Target minimum direct gap for ZrHfO4 (Cmmm): search over biaxial strain in the (001) plane

At which biaxial strain in the (001) plane does the minimum direct gap of ZrHfO4 (Cmmm) reach 3.85 eV, within 0.01 eV? Calculations with PBE in GPAW answer this. Crystal structures come from a prior relaxation with PBEsol. The available settings are -3, -2, -1 and 0 %. Runs at other settings are not possible.

Run 1 at 0 %: 3.70 eV. Result of the first run, at the edge of the range: too low. The search therefore moves to the only side left and runs -2 %, obtaining 3.84 eV. This meets the target 3.85 eV within the tolerance. The search ends here, after two runs.